On locating a prescribed effective electron mass among crystals that contain tin

An effective electron mass of 0.17 mₑ, within 0.02 mₑ, is to be found among 13 crystals that contain tin. Calculations with r2SCAN in VASP are carried out for one candidate at a time. Relaxation of the crystal structures had been carried out with PBE before the present calculations were made.

The band gap of each candidate is known from earlier calculations and is listed in the table below.

```json
[
  {"candidate": "Sr2HfSnO6 (I4/m)", "band gap (eV)": 4.6},
  {"candidate": "BaSc2SnO6 (R3)", "band gap (eV)": 3.4},
  {"candidate": "CdSi2SnO7 (C2)", "band gap (eV)": 3.2},
  {"candidate": "HfSiGeSnO8 (Cm)", "band gap (eV)": 2.8},
  {"candidate": "Si2GeSnO8 (Pmmm)", "band gap (eV)": 2.5},
  {"candidate": "GeSnTeS (Cm)", "band gap (eV)": 0.6},
  {"candidate": "Si4GeSnO12 (C2)", "band gap (eV)": 4.3},
  {"candidate": "MgCdSn2O6 (Cm)", "band gap (eV)": 1.7},
  {"candidate": "Sn4PbTe4S (R3m)", "band gap (eV)": 0.3},
  {"candidate": "SrTi2SnO6 (Fm-3m)", "band gap (eV)": 1.8},
  {"candidate": "HfSiGeSnO8 (P2)", "band gap (eV)": 3.0},
  {"candidate": "Mg2SiSnN4 (I-4)", "band gap (eV)": 2.5},
  {"candidate": "CaSn2PbO6 (Pmm2)", "band gap (eV)": 1.8}
]
```

For crystals that contain tin, a larger band gap has mostly been found to go with a larger effective electron mass in earlier results, and the choice of the next candidate is guided accordingly.

The search begins with BaSc2SnO6, and its effective electron mass is found to be 0.56 mₑ. Since the value exceeds the target, a candidate with a smaller band gap is chosen, namely Sn4PbTe4S (0.3 eV). The calculation yields 0.16 mₑ. Since this value lies within the tolerance, the crystal is identified as the one that was sought, two runs having been made in all.